At which pressure does the lattice parameter a of NaNdZr2O6 (Fm-3m) come to 8.04 Å, within a tolerance of 0.01 Å? To answer this, a series of PET-OMat-S calculations was run in UPET 0.3.1. Calculations are available only at 0, 10, 15 and 20 GPa, so the answer can be given only in terms of these settings.

At 0 GPa, the initial run produces 8.26 Å.
The value obtained so far is too high, and since pressure usually shortens the lattice parameters, the next run was placed at 10 GPa, which gave 8.11 Å.
A linear estimate based on the last two runs puts the target near 14.7 GPa. Since the closest setting available is 15 GPa, the run is made there, with a result of 8.05 Å.
This meets the target: at 15 GPa the value is 8.05 Å, reached after three runs in total.